Among 11 films with (100) faces that contain carbon, a crystal with a band gap of 0.535 eV, within 0.030 eV, was sought. Candidates were calculated one after another using PBE in GPAW 26.7.0.

Values of mean nearest-neighbour distance for each candidate, taken from earlier calculations, were as follows.

```
candidate      crystal structure    film  mean nearest-neighbour distance (Å)
TaNbC2(100)                 C2/m  15.9 Å                                2.185
Ti2SiC(100)               Pmn2_1   7.5 Å                                2.111
Ge5C(100)                   Imm2   3.8 Å                                2.093
Si2C(100)                   Imm2   6.5 Å                                1.922
CaSc2CO2(100)             I4/mmm   5.9 Å                                2.163
Si2PbC3(100)                Imm2   9.8 Å                                1.918
Ti4CS(100)                 I-4m2   4.5 Å                                2.156
Si3C(100)                   Fmm2  10.2 Å                                1.893
Si2GeC(100)               Pmn2_1   8.6 Å                                2.007
CO2(100)                P4_12_12   4.1 Å                                1.246
CaPbB4C4(100)               I422   8.1 Å                                1.723
```

Among films with (100) faces that contain carbon, a larger mean nearest-neighbour distance had mostly gone with a smaller band gap in earlier results, and the choice was guided by this.

Si2C(100) was calculated first and gave 0.341 eV. Since the last result fell short of the target, Si3C(100) was tried next, as its mean nearest-neighbour distance of 1.893 Å was smaller. It gave 0.537 eV. Its result lay close enough to the target of 0.535 eV, so this was the crystal that was looked for.